# Selecting one of the crystals of four elements by volume per atom

This section searches 12 crystals of four elements for one with a volume per atom of 25.717 Å³ within 0.600 Å³. Each candidate's volume per atom is calculated in turn with LDA, using GPAW 26.7.0. The mean atomic mass is already known for every candidate and is listed below.

```
candidate,structure,mean atomic mass (u)
ZrHf2Se2S4,Cm,81.60
AlInSbAs,Pmm2,84.62
Sn2Pb2Se3S,I4/mmm,115.10
Y3ScGa2N6,C2/m,44.60
GaBPN,P3m1,31.38
NiPdSiGe,Pmn2_1,66.46
GeBiSbTe4,I-4m2,130.54
Hf2GeSnO8,Cmm2,56.36
Sr2NbWO6,P4/m,54.80
InBPN,P3m1,42.65
TaNbW2O8,Cmmm,64.13
MgHg2SeS2,P3m1,94.76
```

In earlier work on crystals of four elements, those with a higher mean atomic mass were mostly found to have a larger volume per atom. Candidates are picked with this in mind. A first calculation, for Y3ScGa2N6, returns 11.847 Å³. The value falls short of the target, so the next candidate should have a higher mean atomic mass. MgHg2SeS2, at 94.76 u, gives 24.834 Å³. This is too low, so a crystal with a higher mean atomic mass comes next: Sn2Pb2Se3S, whose mean atomic mass is 115.10 u. It gives 25.913 Å³. This meets the target of 25.717 Å³ to within tolerance, and the search among the crystals ends.